Find the pressure for which the mean nearest-neighbour distance of GeTeO4 (Cmmm) is 1.941 Å, to within 0.003 Å. The mean nearest-neighbour distance comes from PBEsol calculations in VASP 6.6.1. The available settings are 0, 5, 10, 15 and 20 GPa. There are no runs at any other setting.

We start at 0 GPa. That gives 1.960 Å. We know that pressure usually brings the atoms closer together. With the current value too high, that points to 5 GPa, and the run there gives 1.943 Å. This lies within the tolerance of the target, and the search is done.